In this exercise, we look for the pressure at which V2MoS6 (P4_2/mnm) has a lattice parameter c of 9.42 Å, to within 0.03 Å. The calculations use PBEsol in VASP. The settings you can choose from are 0, 5, 10 and 15 GPa, and nothing in between can be run.

The first run, at 0 GPa, gives 9.52 Å. At this point the result is too high, and pressure usually shortens the lattice parameters. The search therefore continues with 10 GPa, which yields 9.25 Å. From a straight line through the last two points, the target should lie near 3.7 GPa. The closest setting we can use is 5 GPa, and there the result is 9.37 Å. No setting reaches the target. The neighbouring settings 0 GPa and 5 GPa give results on either side of 9.42 Å, but neither is within the tolerance. The closest is 5 GPa, with 9.37 Å. A straight line between the two results reaches 9.42 Å at about 3.3 GPa.